For TiSi (Cmmm), we look for the biaxial strain in the (001) plane that gives a volume per atom of 15.129 Å³ within 0.040 Å³, using PBE calculations in the unnamed code. Runs are possible only at 0, +1.5, +3 and +4.5 %, and the search therefore stays within this set.

Starting at +1.5 %, we find 14.896 Å³.

The current value is too low. Since stretching a crystal usually gives it more volume, the search moves to +3 %, which gives 15.155 Å³. The value falls within the tolerance. We stop the search.